The aim is to find the share of Pt replaced by Ru at which Pt (fcc) has a transverse speed of sound of 3.699 km/s, to within 0.100 km/s. The runs use PBEsol in VASP 6.6.1. Only a fixed set of settings can be run here: 0, 25, 50, 75 and 100 %.

At 100 %, the result is 4.044 km/s. Too high on the first run, at the edge of the range. Only one direction is left to search. With 50 %, the result is 3.113 km/s. The linear estimate from the last two runs is about 81 %. The closest available setting is 75 %, and it gives 3.733 km/s. Good enough. The search is finished.